Task: find the pressure at which the volume per atom of Ga4PN3 (P-43m) reaches 13.84 Å³, within 0.06 Å³. Calculations with PBE in Quantum ESPRESSO 7.5 answer this. The available settings are 0, 5, 10 and 15 GPa, and nothing in between can be run.

Starting at 10 GPa yields 12.98 Å³. Because pressure lowers the volume per atom, a value that is too low calls for a move toward 0 GPa. There the result is 13.85 Å³. This lies within the tolerance. Done in two runs.